To find out which biaxial strain in the (001) plane brought the density of TiFe (CsCl type) to 6.82 g/cm³ (within 0.02 g/cm³), I did a series of calculations in the unnamed code with PBEsol. The calculations could only be run at 0, +1.2, +2.4 and +3.6 %.

At 0 %, the first result was 6.94 g/cm³.

With the result too high, I used the fact that stretching a crystal usually lowers its density to pick the side of the next step. +1.2 % gave 6.82 g/cm³.

That was within the tolerance of the target, so the search stopped there.